Calculations with PBEsol in GPAW are carried out at several values of the share of Fe replaced by Co until the density of states near the Fermi level of Fe3NiB2 (Fmm2) lies within 0.010 states/eV per atom of 0.866 states/eV per atom. Only the settings 0, 33.3, 66.7 and 100 % may be used for the runs.

At 66.7 %, the starting point, the result is 1.022 states/eV per atom. The result lies above the target. To learn which way to go, a second calculation is made at 0 %, giving 0.775 states/eV per atom. Drawing a straight line through the two latest results gives roughly 25 %. The run is made at 33.3 %, the nearest available, and returns 0.862 states/eV per atom. That result lies within the tolerance, and the search is complete.

For reference, the runs are set out below in the order in which they were made.

```
share replaced (%)  DOS within 0.4 eV of the Fermi level (states/eV per atom)
66.7                                                                    1.022
0                                                                       0.775
33.3                                                                    0.862
```